## Searching crystals that contain tin for a target minimum direct gap

We search among 11 crystals that contain tin for one with a minimum direct gap of 1.84 eV within 0.20 eV, computing one candidate at a time with r2SCAN0 in VASP. Before these calculations, we relax the crystal structures with r2SCAN. The mean atomic mass is already known for every candidate. The table lists it:

\begin{tabular}{lr}
\hline
candidate & mean atomic mass (u) \\
\hline
SnTe (rock salt) & 123.16 \\
SnO2 (Pccn) & 50.24 \\
ZrSnO4 (Pnc2) & 45.66 \\
ZnCu2SnSe3S (P1) & 72.52 \\
PtSnSe4 (Imma) & 104.95 \\
BaSn2PbO6 (P4/mmm) & 67.79 \\
Si5Sn3 (Pmm2) & 62.07 \\
TiSnO4 (Pnc2) & 38.43 \\
Rb2SnBr6 (Fm-3m) & 85.45 \\
Si4Ge5Sn (Imm2) & 59.42 \\
ZnIn2SnO6 (R3) & 50.97 \\
\hline
\end{tabular}

Among crystals that contain tin, a higher mean atomic mass has mostly gone together with a smaller minimum direct gap in earlier results, and the search makes use of this.

1. Candidate one is Rb2SnBr6, which yields 3.28 eV.
2. Too high. Next comes PtSnSe4, with a higher mean atomic mass of 104.95 u. We obtain 1.91 eV.

With its value inside the tolerance around the target of 1.84 eV, this crystal completes the search after two runs.